Finding the number of layers that gives GaS (P6_3/mmc) the electron affinity we want

We run VASP 6.6.1 with LDA on GaS (P6_3/mmc) and change the number of layers until the electron affinity lands on 4.09 eV, within 0.01 eV. We take the crystal structures as relaxed beforehand with PBE+D3(BJ), and compute everything here on top of them. The settings we can actually compute are 1, 2, 3 and 4 layers, and that is the full list.

We start at 3 layers and get 4.28 eV. We need a lower value but can't tell the direction from one run, so we check 4 layers. It gives 4.31 eV. The last step takes us further off, so we switch sides and run 2 layers. It gives 4.22 eV. The last step helps but doesn't reach the target, so we continue to 1 layer. That gives 4.09 eV. We now hit 4.09 eV within the tolerance, which finishes the search after four runs.